# The pressure at which Ga3In2As3P2 (Imm2) reaches a given minimum direct gap

To find the pressure at which Ga3In2As3P2 (Imm2) has a minimum direct gap of 0.32 eV (within 0.02 eV), calculations were run with PBEsol using VASP. Calculations exist at 0, 1, 2 and 4 GPa. Settings in between were not run.

Starting at 2 GPa, the calculation gives 0.43 eV. This is too high. With one run it is not yet clear which way to go, so a second run is made at 0 GPa. It gives 0.27 eV.

From a straight line through the last two points, the target lies at about 0.6 GPa. The run at 1 GPa, which is closest to that, gives 0.35 eV. No available setting gives a result close enough to 0.32 eV. The target lies between the results of two neighbouring settings, 0 GPa and 1 GPa, and neither is within the tolerance. 1 GPa comes closest, with 0.35 eV. On a straight line between the two results, the target falls at about 0.6 GPa.

The following table gives each of these runs in turn, in the same order as they were carried out.

<table>
<tr><th>pressure (GPa)</th><th>minimum direct gap (eV)</th></tr>
<tr><td>2</td><td>0.43</td></tr>
<tr><td>0</td><td>0.27</td></tr>
<tr><td>1</td><td>0.35</td></tr>
</table>